Finding a crystal of the right mean nearest-neighbour distance among crystals of four elements

Among 10 crystals of four elements, we look for one whose mean nearest-neighbour distance is 2.78 Å, allowing 0.03 Å. Each candidate's mean nearest-neighbour distance is calculated in turn using rVV10 in the unnamed code.

For each candidate, the mean atomic mass is known in advance, as the following table shows.

| candidate | structure | mean atomic mass (u) |
|---|---|---|
| TaWSe3S | P3m1 | 105.63 |
| Al2In2P3N | Pmm2 | 48.82 |
| Sc3BiTe2Se4 | Cm | 91.49 |
| H4CN2O | P-42_1m | 7.51 |
| GeSnTeSe2 | R3m | 95.38 |
| PtMo3Te2Se6 | Pm | 101.00 |
| Ca2GeSnF8 | P4mm | 35.29 |
| WMo3Se4S4 | Cm | 76.32 |
| TaSn2BiO6 | Pmm2 | 72.33 |
| ReSnSeS3 | P3m1 | 80.01 |

Earlier results for crystals of four elements show that those with a higher mean atomic mass mostly have a larger mean nearest-neighbour distance, and we use this to guide the choice of the next candidate. For the first candidate, WMo3Se4S4, the calculation gives 2.48 Å. The value is too low. A higher mean atomic mass should help, so we take GeSnTeSe2, whose mean atomic mass is 95.38 u, and obtain 2.83 Å. Taking the last two results as points on a straight line places the target at a mean atomic mass near 92.66 u. With 91.49 u, Sc3BiTe2Se4 is the nearest remaining candidate. It gives 2.78 Å. This crystal satisfies the target of 2.78 Å, which ends the search.